# Screening crystals of space group R3m that contain carbon for a chosen minimum direct gap

Goal: find, among 8 crystals of space group R3m that contain carbon, one with a minimum direct gap of 0.7 eV (±0.1 eV). Each candidate is calculated in turn with r2SCAN+rVV10 in the unnamed plane-wave code. Previous calculations provide the volume per atom for each candidate, listed below.

| candidate | volume per atom (Å³) |
|---|---|
| TaSbC2 | 18.749 |
| HfSi6C7 | 11.034 |
| SiPbTeC | 26.601 |
| VSbC2 | 16.715 |
| Si6PbC7 | 11.292 |
| ZrSi6C7 | 11.089 |
| Si6GeC7 | 10.520 |
| Si7GeC8 | 10.493 |

Going by past results for crystals of space group R3m that contain carbon, those with a larger volume per atom mostly show a smaller minimum direct gap, and the candidate is chosen accordingly.

VSbC2 goes first and gives a minimum direct gap of 1.1 eV. Above the target. A larger volume per atom is tried with TaSbC2 (18.749 Å³), which gives 1.8 eV. That went against the rule of thumb: TaSbC2 is further from the target, so more than the volume per atom matters. Since the value is too high, the next candidate is SiPbTeC, whose volume per atom is larger (26.601 Å³). Result: 0.7 eV. This crystal fits, so the search stops.